The target is a mean nearest-neighbour distance of 2.7536 Å for BiSCl (Pnma), within 0.0050 Å. The setting to vary is share of Cl replaced by I. Each run uses SevenNet-0+D3(BJ) in SevenNet. The settings at which a calculation may be performed are restricted to 0, 25, 50, 75 and 100 %.

The first result is 2.7361 Å. It comes from the run at 0 %. The first value was too low. It came from a setting at the end of the range. Every other setting lies on the same side. We try 50 % and get 2.7716 Å.

A linear estimate puts the target near 25 %. The nearest setting available is 25 %. There the result is 2.7513 Å. The target is 2.7536 Å, and this is within the tolerance. We stop here.